Setting the minimum direct gap of Ge3SnSe3S (Pm): a search over pressure

At which pressure does the minimum direct gap of Ge3SnSe3S (Pm) reach 1.29 eV, within 0.01 eV? This is answered with HSE06 calculations in VASP. Structures: relaxed with rev-vdW-DF2 prior to these calculations. Runs are available only at 0, 1, 2 and 4 GPa.

The first run, at 0 GPa, gives 1.40 eV.

Run one sat at the edge of the available settings and came out too high. With one side left to search, 1 GPa is next. Result: 1.34 eV.

From a straight line through the two latest results, the target is expected near 1.8 GPa. At 2 GPa, the nearest setting available, the result is 1.29 eV.

The target is 1.29 eV, and this result is within tolerance. The search ends after three runs.